We next determine the pressure that gives LaAgSb2 (P4/nmm) a lattice parameter a of 4.36 Å, within 0.01 Å, through a series of PET-OMAD-S calculations in UPET 0.3.1. Runs are available at 0, 2, 4 and 8 GPa and at no other settings.

Our first calculation was done at 0 GPa. It yields 4.43 Å. The value so far is too high. Since pressure usually shortens the lattice parameters, the next run moved to 4 GPa, which gave 4.37 Å. This is close enough to 4.36 Å to satisfy the tolerance, and the search stops at this point.